## Setting the mean nearest-neighbour distance of MoSe2 (P6_3/mmc): a search over biaxial strain in the (0001) plane

Calculations with LDA in CP2K determine the biaxial strain in the (0001) plane at which MoSe2 (P6_3/mmc) has a mean nearest-neighbour distance of 2.5188 Å, to within 0.0010 Å. Runs are available only at 0, +1.2, +2.4 and +3.6 %.

The first run, at 0 %, gives 2.5108 Å. Current result: too low. Because stretching a crystal usually moves its atoms apart, the search moves to +2.4 %. Result: 2.5269 Å. The last two runs, joined by a straight line, put the target near +1.2 %. The run at +1.2 %, the closest setting available, gives 2.5186 Å. This is within tolerance. The search ends.